The pressure is sought at which GaInSeS (P-6m2) has a lattice parameter c of 16.11 Å, with a tolerance of 0.04 Å. Calculations with PBE+D3(BJ) in GPAW 26.7.0 decide the question. Runs can be performed at 0, 2, 4 and 6 GPa, and at no other setting.

The search begins at 6 GPa, where the value obtained is 15.24 Å.

It is known that pressure usually shortens the lattice parameters. With the present value too low, the next run uses 4 GPa and gives 15.42 Å.

The last step fell short of the target. A run further along, at 2 GPa, yields 15.67 Å.

The linear estimate based on the last two runs is -1.5 GPa. At 0 GPa, the nearest setting available, the result is 16.13 Å.

The value at 0 GPa, 16.13 Å, satisfies the target of 16.11 Å.